Which biaxial strain in the (001) plane puts the volume per atom of CrN (rock salt) at 8.256 Å³, within 0.030 Å³? Calculations with LDA in Quantum ESPRESSO 7.5 settle it. Runs are only available at -2.4, -1.2, 0, +1.2 and +2.4 %.

I started at 0 % and got 8.107 Å³. The value is too low, and since stretching a crystal usually gives it more volume, the next run uses +1.2 %. It gives 8.272 Å³.

That is close enough, so the search stops after two runs. Between the runs, exactly 8.256 Å³ corresponds to about +1.08 % by interpolation.